### Search over pressure for a target mean nearest-neighbour distance in Mg3BiAs2P (P-6m2)

At what pressure does the mean nearest-neighbour distance of Mg3BiAs2P (P-6m2) come to 2.5693 Å, within 0.0010 Å? To answer this, we ran calculations with r2SCAN in VASP 6.6.1 at a sequence of settings. The set of settings we were able to run comprises 0, 0.5, 1, 1.5 and 2 GPa and nothing else.

The search opened with a run at 2 GPa, which gave 2.5444 Å.

Since pressure usually brings the atoms closer together, and the value found so far was too low, the search shifted to 1.5 GPa, where the result was 2.5502 Å.

Following a straight line through the previous two results, we expected to meet the target at about -0.15 GPa. The closest available setting, 0 GPa, gave 2.5692 Å.

This brought the search to an end after three runs: the setting 0 GPa gives 2.5692 Å, as close to 2.5693 Å as required.

The table below lists all runs described so far, in the order in which they were made.

```
pressure (GPa)  mean nearest-neighbour distance (Å)
2                                            2.5444
1.5                                          2.5502
0                                            2.5692
```